At which thickness of a hydrogen-capped film with (110) faces does the minimum direct gap of SiC (zinc blende) reach 2.40 eV, within 0.04 eV? Calculations with LDA in GPAW answer this. The crystal structures were relaxed beforehand with PBE. Only the settings 4.7, 6.2, 7.8 and 9.3 Å are available for the runs, so the answer has to be one of these.

The search begins with a run at 9.3 Å, which gives 1.96 eV. Next comes 7.8 Å, which gives 2.12 eV. It is chosen because the first run, made at the extreme setting, gave a value that was too low, so only settings on the opposite side are left to try. The direction was right, the step too short. A run at 6.2 Å, further in the same direction, gives 2.38 eV. So 6.2 Å is the setting we were looking for: it gives 2.38 eV, which meets the target, and it took three runs to get there.